The aim is to find, among 14 crystals that contain vanadium, one with a density of 4.115 g/cm³, to within 0.300 g/cm³. Candidates are calculated one after another with r2SCAN, using VASP.

We already have the mean atomic mass for all candidates, as listed here.

\begin{tabular}{lr}
\hline
candidate & mean atomic mass (u) \\
\hline
Ti3VSi8 (Amm2) & 34.9 \\
ZrV2Si2 (I4/mmm) & 49.9 \\
TaVN2 (Cm) & 65.0 \\
TiVN2 (Pmm2) & 31.7 \\
V2Se5 (I4/mmm) & 71.0 \\
Ti2VSi3 (Amm2) & 38.5 \\
V2In (I4/mmm) & 72.2 \\
Nb2VCN2 (Amm2) & 46.1 \\
Y3VO6 (P-62m) & 41.4 \\
VW2Si3Ge3 (I4mm) & 80.1 \\
V3GeSnC3 (Pmm2) & 47.5 \\
HfTa2NbV2C4 (Pm) & 78.3 \\
ScHfV2W2 (Imm2) & 115.5 \\
TaNbVC3 (C2/m) & 60.1 \\
\hline
\end{tabular}

To choose among the candidates, we use what earlier results show for crystals that contain vanadium: a higher mean atomic mass mostly comes with a higher density. Candidate 1 is V3GeSnC3. The calculation gives 5.421 g/cm³. Since the value lies above the target, we take Ti3VSi8, whose mean atomic mass is lower at 34.9 u. Its result is 4.192 g/cm³. Since this lies within the tolerance, the search ends with this crystal.